# Control of the strain normal to the plane of K2MnF4 (I4/mmm) through the biaxial strain in the (001) plane

This section determines the biaxial strain in the (001) plane at which K2MnF4 (I4/mmm) has a strain normal to the plane of 0.3 %, to within 0.1 %, using SevenNet-l3i5+D3(BJ) calculations in SevenNet. Only a fixed set of settings could be run, namely -1, -0.5, +0.5 and +1 %.

The first run, at -1 %, gave 0.7 %. It is known that a crystal that is stretched in a plane usually gets thinner across it. Because the current value was too high, this pointed to -0.5 % as the next setting, and the run there gave 0.3 %. With this value inside the tolerance, I ended the search, having made two runs.